## Setting the strain normal to the plane of InSb (wurtzite) by adjusting the biaxial strain in the (0001) plane

The question here is at which biaxial strain in the (0001) plane the strain normal to the plane of InSb (wurtzite) reaches 0.783 %, to within 0.080 %. We answer it with PBE calculations in VASP 6.6.1. We can run calculations at -1.6, -0.8, +0.8 and +1.6 % and at no other settings.

At +1.6 %, the first value obtained is −0.760 %. The value so far is too low. Since a crystal that is stretched in a plane usually gets thinner across it, the next run moves to −0.8 %, which gives 0.392 %. The linear estimate based on the last two results is about −1.61 %, so the next run is at −1.6 %, the nearest available setting. It gives 0.808 %. This meets the target of 0.783 % within the tolerance, so no further runs are needed.